A search of crystals of space group I4mm for a specified elastic constant C33

The task was to identify which of 10 crystals of space group I4mm has an elastic constant C33 of 472 GPa within 20 GPa. The elastic constant C33 was computed successively for individual candidates with PET-MAD-S 1.6 in UPET.

The following table gives the formation energy of the candidates, taken from earlier calculations.

\begin{tabular}{lr}
\hline
candidate & formation energy (eV/atom) \\
\hline
AlGaInP3 & -0.197 \\
Ti2VC2N & -1.209 \\
AlGaInAs3 & -0.172 \\
LaAl3Pt & -0.939 \\
TiTaNbC3 & -0.860 \\
AlGaInN3 & -0.418 \\
W2MoSi3Ge3 & -0.137 \\
BaCu2AsP & -0.641 \\
AlGaInSb3 & -0.007 \\
InCu2Au2Sn & -0.086 \\
\hline
\end{tabular}

For crystals of space group I4mm, earlier results indicate that the elastic constant C33 is mostly lower where the formation energy is higher. The search made use of this relation.

1. The search started with AlGaInAs3, whose elastic constant C33 comes out as 107 GPa.
2. To raise the result, we selected a crystal with a lower formation energy: Ti2VC2N, at -1.209 eV/atom. Its calculation yields 526 GPa.
3. Linear estimation from the two most recent results points to a formation energy of about -1.075 eV/atom. Among the remaining crystals, LaAl3Pt, with -0.939 eV/atom, is closest and gave 129 GPa.

The search concluded without a match. On the basis of the results obtained and the rule that guided the selection, the desired crystal should have a formation energy between -1.209 eV/atom and -0.939 eV/atom, but none of the untried candidates falls within this interval. The closest result was that of Ti2VC2N, at 526 GPa.